### Crystals that contain magnesium screened for a given lattice thermal conductivity at 300 K

We searched 12 crystals that contain magnesium for one with a lattice thermal conductivity at 300 K of 31 W/(m K), within 1 W/(m K), calculating the lattice thermal conductivity at 300 K of each candidate in turn with PBEsol in VASP 6.6.1.

The mean atomic mass of each candidate was already known and is listed below.

| candidate | mean atomic mass (u) |
|---|---|
| MgCd2O3 (P-3m1) | 49.5 |
| LiMgSb (P6_3mc) | 51.0 |
| MgCdSeS (P3m1) | 61.9 |
| SrMg2N2 (P-3m1) | 32.8 |
| Mg2SiO4 (spinel) | 20.1 |
| Mg2SiS4 (spinel) | 29.3 |
| MgCdO2 (Pmmn) | 42.2 |
| Mg2Zn2CdSe5 (I-4m2) | 68.7 |
| MgCdHgSe3 (P3m1) | 95.7 |
| BaMg2Bi2 (P-3m1) | 120.8 |
| MgCdS2 (P-4m2) | 50.2 |
| MgCd2Te3 (I-4m2) | 105.3 |

Previous results for crystals that contain magnesium pointed to a lower lattice thermal conductivity at 300 K in those with a higher mean atomic mass, and this served as the guide for the search. MgCdS2 was taken first, and its lattice thermal conductivity at 300 K came out at 11 W/(m K). The value fell short of the target, so the search turned to a crystal with a lower mean atomic mass, Mg2SiS4 at 29.3 u. The result was 9 W/(m K). With Mg2SiS4, the result moved away from the target although the rule of thumb suggested otherwise, so the mean atomic mass was not the only factor at work. The search continued. Since the value was too low, the next candidate had a lower mean atomic mass. This was Mg2SiO4, with a mean atomic mass of 20.1 u, and it gave 31 W/(m K). That result matched 31 W/(m K) within the tolerance, so the search stopped after three runs.